The question addressed is which of 10 crystals that contain gallium reaches a minimum direct gap of 2.51 eV, within 0.20 eV. The minimum direct gap is obtained candidate by candidate from r2SCAN+D3(BJ) calculations in GPAW. The crystal structures used in these calculations had previously been relaxed with PBE.

For all candidates, the mean atomic mass is available in advance, as shown below.

| candidate | mean atomic mass (u) |
|---|---|
| Al2Ga3As3P2 (Imm2) | 55.0 |
| Al2GaAsP2 (Imm2) | 43.4 |
| GaP (wurtzite) | 50.3 |
| BaNaGaF6 (P312) | 38.2 |
| Al4GaInSb6 (P3m1) | 85.3 |
| Ga2S3 (R-3c) | 47.1 |
| AlGaIn2O6 (P-6m2) | 42.2 |
| GaInAsP (P3m1) | 72.6 |
| Ga2TeS2 (I4_1md) | 66.2 |
| LiGaF4 (R-3m) | 25.4 |

Among crystals that contain gallium, a higher mean atomic mass has in earlier results mostly gone with a smaller minimum direct gap, and the selection is guided accordingly.

The search begins with LiGaF4, which gives 5.35 eV. As the result exceeds the target, the next candidate should have a higher mean atomic mass. GaP, at 50.3 u, is chosen and yields 1.69 eV. The last two results, joined by a straight line, point to a mean atomic mass of about 44.7 u. Calculation for the nearest remaining candidate, Al2GaAsP2 with 43.4 u, returns 1.92 eV. As the result falls short of the target, the next candidate should have a lower mean atomic mass. BaNaGaF6, at 38.2 u, is chosen and yields 6.75 eV. A straight line through the last two results puts the target at a mean atomic mass of about 42.8 u. Of the remaining candidates, AlGaIn2O6 comes closest, at 42.2 u, and gives 2.48 eV. The search among the crystals is therefore complete, with this crystal meeting the target of 2.51 eV.